Which of 13 crystals that contain tin has a minimum direct gap of 1.035 eV, within 0.070 eV, is examined here with LDA in PySCF, the minimum direct gap being calculated for one candidate at a time. The geometries used here had been obtained beforehand by relaxation with rev-vdW-DF2. The table below lists the known mean atomic mass of each candidate.

| candidate | mean atomic mass (u) |
|---|---|
| Sn2AsBr (Pmn2_1) | 98.06 |
| SnPb3Te2Se2 (Pm) | 144.18 |
| PtSnSe2S2 (P2/m) | 89.31 |
| Ge3SnSe3S (R3m) | 75.70 |
| MgSnS2 (P4mm) | 51.78 |
| SnBiSbTe4 (R3m) | 137.12 |
| CdSnCl4 (C2/m) | 62.15 |
| Sn2SeS (P2_1/m) | 87.11 |
| Sn5Se6S4 (P-3m1) | 79.71 |
| Ge3Sn5O8 (Cm) | 58.71 |
| SnPbBr4 (P2/m) | 107.59 |
| GeSnS2 (Pmn2_1) | 63.86 |
| GeSnSe2 (Pmc2_1) | 87.32 |

Earlier results indicate that, within crystals that contain tin, the minimum direct gap mostly falls as the mean atomic mass rises: those with a higher mean atomic mass have a smaller minimum direct gap. The search was directed on this basis.

1. A value of 0.442 eV is found for the first candidate, PtSnSe2S2.
2. The value is too low, and GeSnS2, having a lower mean atomic mass of 63.86 u, is therefore examined. It gives 1.101 eV.

This crystal is therefore the one that was sought, and the search was concluded after two runs.